Which of the crystals of four elements has the wanted effective hole mass

Among 12 crystals of four elements, we look for an effective hole mass of 0.469 mₑ, within 0.080 mₑ. Calculations with rVV10 in the unnamed code handle one candidate at a time. The band gap of every candidate is known from previous calculations. Here they are.

| candidate | structure | band gap (eV) |
|---|---|---|
| H2C4SN | P2_1/c | 2.8 |
| InBiTeS2 | Pm | 0.5 |
| Cr2SiGeS6 | R3 | 0.6 |
| H4C9N2O | C2/m | 1.4 |
| Pt4SeS3O4 | P3m1 | 0.5 |
| ScGeSb3S7 | P3m1 | 0.7 |
| HfTa2GeO8 | Pmm2 | 0.8 |
| TiSnPb2O6 | P4mm | 1.1 |
| WMoTe2S2 | Cm | 0.7 |
| GeSnSb4S8 | C2/m | 0.4 |
| BiSbTeSe2 | R3m | 0.3 |
| ZrTiSe3S3 | Pm | 0.4 |

Among crystals of four elements, a larger band gap usually goes with a larger effective hole mass. The search uses this as a guide. First up is H4C9N2O, with a result of 1.846 mₑ. That is too high, so the next candidate should have a smaller band gap. The choice is BiSbTeSe2, whose band gap is 0.3 eV. It gives 0.153 mₑ. The result is too low. The next pick is Cr2SiGeS6, with a larger band gap of 0.6 eV. It returns 2.241 mₑ. This is above the target. A candidate with a smaller band gap should help, and GeSnSb4S8 has one, at 0.4 eV. Its result is 0.337 mₑ. This is below the target. A candidate with a larger band gap should help, and InBiTeS2 has one, at 0.5 eV. Its result is 0.450 mₑ. It lies within the tolerance, so this is the crystal that was sought. The search took five runs.